**Finding the share of Se replaced by S that gives NbMoSe4 (single layer) a chosen mean nearest-neighbour distance**

At what share of Se replaced by S does the mean nearest-neighbour distance of NbMoSe4 (single layer) reach 2.4911 Å, to within 0.0060 Å? We answer this with r2SCAN calculations in GPAW 26.7.0. Calculations are available only at 0, 25, 50, 75 and 100 %, so the answer has to be one of these settings.

At 75 %, the starting point, the result is 2.4435 Å. This is too low, and a single run does not tell us which way to move, so a second run is made at 25 %. It gives 2.4945 Å. We stop here, since 2.4945 Å at 25 % lies within the tolerance. This took two runs.